### Which biaxial strain in the (001) plane gives Al8Cd2NiPt (P2/m) the volume per atom we want?

Using MACE-MPA-0 in MACE, I look for the biaxial strain in the (001) plane at which the volume per atom of Al8Cd2NiPt (P2/m) equals 18.87 Å³, within 0.02 Å³. I can only run the calculations at -0.75, 0, +0.75 and +1.5 %, so the answer must be picked from these settings.

My first run, at 0 %, gives 18.57 Å³. The value so far is too low. Since stretching a crystal usually gives it more volume, I know which side to search on, and I try +0.75 % next. It gives 18.71 Å³. I fit a straight line to the last two runs and read off about +1.61 %. The run at +1.5 %, the nearest available setting, gives 18.87 Å³. The result lies within the tolerance, so I am done after three runs.